Which of 11 crystals that contain rubidium has a maximum zone-centre phonon frequency without LO shift of 601 cm⁻¹, within 10 cm⁻¹? To find out, I calculated the maximum zone-centre phonon frequency without LO shift for one candidate at a time. I used PBEsol in SIESTA 5.4.2. We begin with known values. The following table gives the volume per atom of each candidate from earlier calculations.

```
candidate    structure  volume per atom (Å³)
RbICl2            R-3m                 32.06
Rb2PbClF6        Fm-3m                 21.30
CsRbCuBr4        I-4m2                 36.63
Rb2NbCl6         Fm-3m                 25.98
Rb2TiBr2Cl4       Imm2                 27.20
RbYS2             R-3m                 26.55
RbZn2Al2        I4/mmm                 22.53
Rb2TiCl6         Fm-3m                 25.61
Rb2PdF6          Fm-3m                 16.83
Rb2CdPbCl6      P4/mmm                 31.23
CsRbInAgF6       F-43m                 17.73
```

Among crystals that contain rubidium, a larger volume per atom mostly goes with a lower maximum zone-centre phonon frequency without LO shift. This is known from earlier results. It helps us choose the next candidate.

The first crystal to be calculated is Rb2CdPbCl6. It gives 285 cm⁻¹. Since the value is too low, the search moves to a smaller volume per atom. The next candidate is CsRbInAgF6, with 17.73 Å³. It gives 497 cm⁻¹. The last result is below the target. So I looked for a smaller volume per atom. Rb2PdF6 has a volume per atom of 16.83 Å³ and gives 600 cm⁻¹. The result lies within the tolerance. This crystal is the answer, found after three runs.